The task: find, among 13 crystals of space group I-4, one with a maximum zone-centre phonon frequency without LO shift of 744 cm⁻¹, to within 20 cm⁻¹. Each candidate is calculated separately with MACE-MPA-0 in MACE.

We already know the bulk modulus of every candidate from earlier calculations. Here they are.

```
candidate   bulk modulus (GPa)
Ga2CdO4                     71
AlAg2BS4                    72
AlAgSnTe4                   25
MgZn4S5                     68
NaCdAgSiS4                  45
Cu4SiSnO8                  102
MgZn4O5                    127
SiGe5N8                    187
Si4GeC5                    206
Be2GeSnAs4                  65
GaCuBS4                     50
MgZnSi2Sb4                  47
ScNbGe2O8                  195
```

For crystals of space group I-4, a higher bulk modulus mostly means a higher maximum zone-centre phonon frequency without LO shift. We use this to choose the next candidate.

First candidate: AlAgSnTe4. Result: 281 cm⁻¹. Too low. We move to a higher bulk modulus and pick SiGe5N8, whose bulk modulus is 187 GPa. This gives 831 cm⁻¹. Above the target. Next candidate: Cu4SiSnO8, with a lower bulk modulus of 102 GPa. Result: 753 cm⁻¹. So this is the crystal we were looking for.